Which of 11 crystals of space group Cmmm that contain oxygen has a shear modulus of 87.1 GPa, within 2.0 GPa, is determined by calculating the shear modulus of one candidate at a time with SevenNet-l3i5 in SevenNet 0.13.0. The mean nearest-neighbour distance of each candidate is known from earlier calculations and is listed below.

| candidate | mean nearest-neighbour distance (Å) |
|---|---|
| GeSnO4 | 1.951 |
| ScNbO4 | 2.025 |
| TiMnO4 | 1.936 |
| TaSbO4 | 2.047 |
| TaInS2O2 | 2.174 |
| NbRu3O8 | 1.986 |
| Ba2SrSn3O9 | 2.246 |
| HfSiO4 | 1.861 |
| Ir3RuO8 | 1.977 |
| YNbO4 | 2.051 |
| NbV3O8 | 1.956 |

Earlier results for crystals of space group Cmmm that contain oxygen show that those with a larger mean nearest-neighbour distance mostly have a lower shear modulus. This guides the choice of candidates.

1. For the first candidate, ScNbO4, the shear modulus comes out as 81.1 GPa.
2. Since the value falls short of the target, the search moves to a smaller mean nearest-neighbour distance and takes NbRu3O8 (1.986 Å). Its result is 63.7 GPa.
3. Against the rule of thumb, NbRu3O8 lies further from the target than the previous candidate. The mean nearest-neighbour distance is therefore not the only factor, and the search goes on. As the result lies below the target, HfSiO4 is chosen next for its smaller mean nearest-neighbour distance of 1.861 Å. It yields 127.9 GPa.
4. A straight line through the last two results places the target at a mean nearest-neighbour distance of about 1.940 Å. Of the remaining candidates, TiMnO4 comes closest, at 1.936 Å, and gives 87.7 GPa.

The calculation for TiMnO4 yields 87.7 GPa and thereby meets the target, after four runs.